Screening films that contain zinc by ionisation energy

I wanted to find, among 9 films that contain zinc, one with an ionisation energy of 6.299 eV give or take 0.030 eV. Each candidate was calculated in turn with r2SCAN+D4 in the unnamed plane-wave code. The crystal structures come from a prior r2SCAN relaxation. The table below lists the band gap of every candidate, as known from earlier calculations.

```
candidate          crystal structure    film  band gap (eV)
ZnSe(11-20)                 wurtzite   8.1 Å           2.69
ZnHgTeSe(11-20)                 P3m1   8.5 Å           1.52
MgZn2Cd3O6(10-10)               P31m   5.1 Å           1.73
ZnCd2S3(100)                      C2  12.0 Å           2.15
Zn2BeSe2S(11-20)                P3m1   9.5 Å           2.81
HgZnTe2(11-20)                   R3m  11.1 Å           1.21
MgZn4S5(100)                    Imm2   5.7 Å           3.08
MgZnSe2(11-20)                  P3m1   6.2 Å           3.05
MgZn3Cd2O6(10-10)               P31m  15.3 Å           1.37
```

I chose the next candidate using a trend from earlier results: for films that contain zinc, a larger band gap mostly means a higher ionisation energy.

I began with Zn2BeSe2S(11-20). Its ionisation energy comes out at 6.032 eV. To bring the value up, MgZn4S5(100) is chosen for its larger band gap (3.08 eV). Result: 6.271 eV. This crystal is the one I was searching for.